Finding the biaxial strain in the (001) plane that gives KNaTa2O6 (Amm2) a chosen electronic permittivity

The question here is at which biaxial strain in the (001) plane the electronic permittivity of KNaTa2O6 (Amm2) reaches 5.535, within 0.010. We answer it with PBEsol calculations in VASP. The list of possible settings is short: 0, +1.5, +3 and +4.5 %. Nothing outside that list can be run.

First we try +4.5 %. The result is 5.613. Since the first run sat at one end of the range and its value was already too high, there is only one direction left to go. So we move to +3 %, which gives 5.532. That falls within the tolerance, so we are done. An interpolation between the runs suggests that exactly 5.535 is reached at about +3.06 %.